You wanted to know at which biaxial strain in the (100) plane CoNiSiGe (Pmm2) has a mean nearest-neighbour distance of 2.323 Å, to within 0.003 Å. I ran SevenNet-0 in SevenNet at several settings to find out. The setup allows runs at -3, -2, -1 and 0 %, but not at any other setting.

I started at 0 %, which gave 2.365 Å.

With the current value too high, and given that stretching a crystal usually moves its atoms apart, the sensible next step was -2 %. It produced 2.325 Å.

Since that falls inside the tolerance, no further runs were needed. In total it took two runs.